The task is to find out at which share of S replaced by Se the Young's modulus of TaSN (P4/nmm) equals 218 GPa, within 2 GPa, using calculations with PET-OMat-S in UPET. For this question, the runs are limited to 0, 25, 50, 75 and 100 %. Other settings cannot be computed here.

For a start, we try 0 %, which gives 222 GPa. Here is what we know so far: the first run used the end of the range, and its value is too high. The remaining settings all lie on one side of it. Trying 50 % next, we get 198 GPa. Since the results at 0 % and 50 % are on either side of the target, we pick 25 %, between the two. This gives 217 GPa. Good, that lies within the tolerance of the target value. The search ends here.